The task: find the biaxial strain in the (001) plane at which FeNi3 (Cu3Au type) has a density of 8.71 g/cm³, give or take 0.01 g/cm³. Calculations with CHGNet 0.3.0, run in the chgnet package, will answer it. In this tutorial, the only settings we can run are -1.2, 0, +1.2 and +2.4 %.

At 0 %, the first run comes out at 8.81 g/cm³. So far the value is too high. Since stretching a crystal usually lowers its density, the next setting should lie on the side this points to, so we try +2.4 %. It gives 8.71 g/cm³. Since this lies within the tolerance, no further runs are needed.